Finding the biaxial strain in the (001) plane that gives MgSn5O6 (P4mm) the wanted effective hole mass

The question addressed here is at which biaxial strain in the (001) plane the effective hole mass of MgSn5O6 (P4mm) reaches 1.32 mₑ, within 0.01 mₑ, and calculations with VASP at the rev-vdW-DF2 level are used to answer it. In practice this question can only be addressed at 0, +0.75, +1.5 and +2.25 %, since these are the only settings at which runs are possible.

The opening run is made at +1.5 % and returns 1.46 mₑ. Being too high, the value calls for a second run to find the direction, and at +0.75 % this yields 1.40 mₑ. The last two results, joined by a straight line, point to a setting of about -0.25 %. The nearest one, 0 %, gives 1.32 mₑ. Since this meets the target of 1.32 mₑ within the tolerance, the search ended here, having required three runs in all.